Which of 14 crystals that contain tin has a transverse speed of sound of 3.2 km/s, within 0.1 km/s? The transverse speed of sound is calculated for one candidate at a time, with MACE-MPA-0 in MACE 0.3.16.

For each candidate, earlier calculations provide the mean nearest-neighbour distance. These values are given in the table.

| candidate | structure | mean nearest-neighbour distance (Å) |
|---|---|---|
| Si4Ge3SnPb3C5 | Pm | 2.10 |
| Ga2Cd3SnO8 | Cm | 2.05 |
| MgZn2SnO4 | Pm | 2.02 |
| InNi2Sn | Heusler | 2.74 |
| Mn2NiSnO6 | R3 | 2.00 |
| InNiSn | I4/mmm | 2.74 |
| NiAuSn | I4/mmm | 2.69 |
| MgGe2SnO7 | C2 | 1.82 |
| Ge3SnTeSe3 | P4/mmm | 2.92 |
| SnN | rock salt | 2.45 |
| Mg2GeSn2O8 | C2/m | 1.98 |
| Cu6Ag6Sn3Sb | Pmm2 | 2.79 |
| AgAu2Sn3 | P-6m2 | 2.87 |
| MgCdGeSnO6 | R3 | 1.99 |

Among crystals that contain tin, a larger mean nearest-neighbour distance mostly goes with a lower transverse speed of sound. This follows from earlier results and guides the search. SnN is the first candidate. It gives 2.8 km/s. This is under the target. Next is Si4Ge3SnPb3C5, with a smaller mean nearest-neighbour distance of 2.10 Å. The result is 2.0 km/s. This goes against the rule of thumb. Si4Ge3SnPb3C5 moved the result away from the target, so other factors besides the mean nearest-neighbour distance matter. The search continues. Since the value is too low, we move to a smaller mean nearest-neighbour distance. The candidate is MgGe2SnO7 (1.82 Å), which gives 3.2 km/s. This is the crystal we were looking for. No more candidates are needed.